Our task is to find the biaxial strain in the (0001) plane at which W2Mo2Se7S (P3m1) has an effective hole mass of 1.09 mₑ, within 0.01 mₑ. Calculations with rev-vdW-DF2, run in VASP, will answer it. Only the settings 0, +0.5, +1 and +1.5 % are open to calculation, and no values in between can be tried.

The first run, at +1.5 %, gives 1.04 mₑ.

Starting at an end of the range gave a value that was too low. That leaves a single direction to search in, and the next choice is +1 %. It yields 1.09 mₑ. This is within the tolerance, and the search ends here after two runs.